**Finding a crystal with the wanted minimum direct gap among crystals of three elements**

We look for a crystal with a minimum direct gap of 2.604 eV, give or take 0.090 eV, among 8 crystals of three elements. The minimum direct gap is computed for one candidate after another, with LDA in SIESTA. The table below lists the volume per atom for each candidate, taken from earlier calculations.

| candidate | structure | volume per atom (Å³) |
|---|---|---|
| W2TeS3 | C2/m | 18.826 |
| LiGaO2 | Pna2_1 | 10.450 |
| SnBi2Te4 | R-3m | 32.522 |
| KNO3 | Pnma | 13.451 |
| ScAl3O6 | R3 | 8.987 |
| MgCdSe2 | P-4m2 | 26.666 |
| Sb2CO5 | Imm2 | 12.520 |
| Ca2MgS3 | P-3m1 | 20.064 |

For crystals of three elements, earlier calculations suggest that the volume per atom and the minimum direct gap tend to move in opposite directions: a larger volume per atom mostly means a smaller minimum direct gap. That guides which candidate to try.

The search begins with W2TeS3. Its minimum direct gap is 1.283 eV.

Too low a value calls for a smaller volume per atom. The candidate KNO3, with 13.451 Å³, is calculated next and gives 2.582 eV.

That matches the target of 2.604 eV, and the search ends after two runs.